Which of 15 films that contain gallium has an ionisation energy of 5.976 eV within 0.100 eV? Candidates are calculated one after the other with HSEsol in VASP. Structures were taken from a prior relaxation with r2SCAN.

Values of band gap for each candidate, from earlier calculations, are listed below.

```
candidate          crystal structure    film  band gap (eV)
Ga2AsP(11-20)                    R3m   7.8 Å          1.742
GaIn2SbAs2(100)                 Imm2   8.6 Å          1.567
AlGa2In2P5(11-20)                R3m   7.9 Å          1.965
AlGa4P5(11-20)                   R3m   7.7 Å          1.904
Sc5GaN6(010)                    C2/m  14.1 Å          1.541
Ga2In2SbAs3(010)                  Cm  10.6 Å          1.178
GaCuS2(110)                    I-42d   7.5 Å          2.626
GaIn4As5(100)                    I-4   9.5 Å          1.253
GaIn2Sb3(010)                   Imm2  20.3 Å          0.742
AlGaSbAs(11-20)                  R3m   8.3 Å          1.441
ScGaO3(001)                     Pnma  10.0 Å          4.407
Al4GaSb5(11-20)                  R3m   8.7 Å          1.322
GaIn2AsP2(010)                    Cc  12.3 Å          1.678
LiGaPb2O6(10-10)               P-31m   9.3 Å          1.695
Ga2GeS(110)                    I-42d  15.8 Å          1.518
```

The selection uses a trend from earlier results for films that contain gallium: where the band gap is larger, the ionisation energy is mostly higher. The search starts with Ga2In2SbAs3(010), which gives 5.219 eV. The result falls short of the target. The next candidate has a larger band gap: AlGa4P5(11-20) (1.904 eV), which gives 5.927 eV. This crystal is the one sought, and the search ends.